**Effective hole mass across crystals that contain arsenic: a search for a target value**

The target is an effective hole mass of 0.354 mₑ, with a tolerance of 0.020 mₑ. We compute candidates from 9 crystals that contain arsenic one after the other, using mBEEF in VASP 6.6.1. Earlier calculations give the minimum direct gap for every candidate, as the following table shows.

\begin{tabular}{lr}
\hline
candidate & minimum direct gap (eV) \\
\hline
ScPdAs (half-Heusler) & 0.62 \\
ZrRhAs (half-Heusler) & 1.50 \\
InAsF6 (R-3) & 4.17 \\
CdSiAs2 (I-42d) & 1.17 \\
TiRhAs (half-Heusler) & 1.78 \\
Be2GeSnAs4 (I-4) & 1.37 \\
HfRhAs (half-Heusler) & 0.53 \\
NaLi2As (Heusler) & 2.71 \\
SrCa2As2 (P-3m1) & 2.53 \\
\hline
\end{tabular}

Earlier results indicate that, among crystals that contain arsenic, the effective hole mass is mostly larger when the minimum direct gap is larger. We let this guide the search.

For InAsF6, the first candidate, we obtain an effective hole mass of 4.090 mₑ. The result lies above the target. We move to a smaller minimum direct gap and choose ScPdAs (0.62 eV), which yields 0.181 mₑ. Since the result is too low, we go to a larger minimum direct gap: Be2GeSnAs4, at 1.37 eV, gives 0.192 mₑ. The result lies below the target. We move to a larger minimum direct gap and choose ZrRhAs (1.50 eV), which yields 0.345 mₑ. With its value inside the tolerance around the target of 0.354 mₑ, this crystal completes the search after four runs.